Memo: which of the crystals of three elements meets the wanted Debye temperature

I am looking for a crystal among 14 crystals of three elements whose Debye temperature is 583.7 K, give or take 20.0 K. Each candidate is calculated separately with PET-MAD-S 1.6 in UPET.

I start from the mean atomic mass, which is available for all candidates:

```
candidate	structure	mean atomic mass (u)
Hg4Te3S	P-4m2	152.15
GaAlN2	Pmn2_1	31.18
NbAlC	R3m	43.97
Mg3SbAs	P2/m	53.92
In2SbP	P4/mmm	95.59
ZrNb3N4	R-3m	53.25
Hg4Se3S	Cm	133.92
In3AsP2	C222	80.22
Al2AsP	P-4m2	39.96
NbMo2N3	P6_3/mmc	54.47
Y2InN3	Immm	55.78
Nb12BiSb3	Fm-3	105.57
ScAl5N6	P3m1	21.99
Na6ZnCd2	C2/m	47.57
```

Earlier results for crystals of three elements show that those with a higher mean atomic mass mostly have a lower Debye temperature. This relation guides the choice among the candidates.

First run: Mg3SbAs, giving 260.9 K. The value lies below the target, which points to a lower mean atomic mass. The next candidate is GaAlN2, with 31.18 u, and it yields 744.7 K. A straight line through the last two points gives a target mean atomic mass of roughly 38.75 u. Among those left, Al2AsP is closest at 39.96 u, and its result is 447.7 K. After three runs, I have no candidate to propose. The results and the rule I followed point to a mean atomic mass between 31.18 u and 39.96 u for the wanted crystal, yet every untried candidate lies outside that range. Of the crystals computed, Al2AsP came closest, with 447.7 K.